Searching crystals that contain zinc for a chosen longitudinal speed of sound

We ask which of 15 crystals that contain zinc has a longitudinal speed of sound of 3.125 km/s, within 0.100 km/s. The longitudinal speed of sound is calculated with PET-OMat-S in UPET 0.3.1, one candidate at a time. Each candidate's mean atomic mass, known beforehand, appears in the table below.

```
candidate    structure  mean atomic mass (u)
Mg3ZnSi4N8          P1                  22.7
ZnCdSb4           F222                 110.8
Zn4BeSe5         I-4m2                  66.5
Mg3ZnSe4         P-43m                  56.8
Hf3Zn2Ga3Co        P-6                 103.8
ZnInAgTe3           Cm                 111.8
Zn3HgSeS3         P3m1                  71.5
ZnMo3N           Pm-3m                  73.4
LaZn3SiPb     P6_3/mmc                  95.1
Zn3Cd2Te2S3        R3m                  77.2
MgZn2Hg3Te6       P3m1                 126.9
ZnSnN2            P3m1                  53.0
ZnSiAsP            R3m                  49.8
Zn4NiCu3        I4/mmm                  63.9
Zn2HgS3          I-4m2                  71.3
```

Earlier results give a useful pointer here: among crystals that contain zinc, those with a higher mean atomic mass tend, in most cases, to have a lower longitudinal speed of sound.

We begin with ZnSiAsP, for which the calculation gives 5.092 km/s. This is too high, so a crystal with a higher mean atomic mass is chosen next: Zn3Cd2Te2S3, with a mean atomic mass of 77.2 u. It gives 3.883 km/s. Drawing a straight line through the two most recent results, the target corresponds to a mean atomic mass of roughly 94.4 u. Of the candidates left, LaZn3SiPb (95.1 u) is nearest, and its result is 3.174 km/s. This crystal is therefore the one being looked for, and the search stops.